# Adjusting biaxial strain in the (001) plane to reach a set volume per atom for HfTi2WO8 (Pmm2)

At which biaxial strain in the (001) plane does the volume per atom of HfTi2WO8 (Pmm2) reach 17.26 Å³, within 0.01 Å³? This is answered with PBEsol calculations in the unnamed plane-wave code. Calculations can be carried out only at the following settings: -1.5, -0.75, 0, +0.75 and +1.5 %.

The first run, at 0 %, gives 17.31 Å³. So far the result is too high, and stretching a crystal usually gives it more volume. This points to -1.5 % as the next setting, which yields 17.22 Å³. Next, a linear estimate through the last two runs gives about -0.83 %, so the run is made at -0.75 %, the nearest available. It gives 17.27 Å³. Here the result falls within the tolerance, which concludes the search.